The aim is to find the biaxial strain in the (100) plane at which the volume per atom of Ga (Cmce) equals 20.465 Å³ to within 0.010 Å³. Calculations were performed with SevenNet-l3i5 in SevenNet 0.13.0. Within this data set, the setting takes the values 0, +1.2, +2.4 and +3.6 % only.

The search starts at +2.4 %, with a result of 20.566 Å³. Because stretching a crystal usually gives it more volume and the present value is too high, setting 0 % was taken next. It gave 20.359 Å³. The last two results, connected by a straight line, meet the target at about +1.2 %. At +1.2 %, the closest available setting, the result is 20.470 Å³. This value lies within the tolerance of the target, and the search stops here.